For BN (P6_3/mmc), the aim was to find the biaxial strain in the (0001) plane at which the volume per atom came to 8.69 Å³, to within 0.02 Å³. This was done by calculations with LDA, using GPAW. Calculations could be performed at -0.75, 0, +0.75 and +1.5 %, and at these settings alone.

The search began at +1.5 %, where the value came out at 8.98 Å³. The value obtained so far was too high. Since stretching a crystal usually gives it more volume, the next run used +0.75 %, which gave 8.84 Å³. A straight line through the last two runs reached the target at about -0.05 %. The nearest available setting was 0 %, which gave 8.70 Å³. The result was therefore close enough to the target of 8.69 Å³, and no further runs were made.